The question addressed by these r2SCAN calculations in the unnamed code is at which pressure the maximum atomic spin moment of VPb2BiO6 (P4/mmm) equals 0.900 μB, within a tolerance of 0.006 μB. All crystals were first relaxed with PBEsol, and the calculations were then performed on the relaxed structures. Only the settings 0, 3, 6 and 12 GPa were available for the runs.

At 0 GPa, the first calculation gives a value of 0.776 μB. The opening run sat at one end of the available settings, and the value it produced was too low. The remaining candidates all lie on one side, so 6 GPa comes next. Its result is 0.827 μB. From the last two runs, a linear estimate puts the target at about 14.6 GPa. The closest setting available is 12 GPa, and there the result is 0.903 μB. The result lies within the tolerance, and the search is complete after three runs.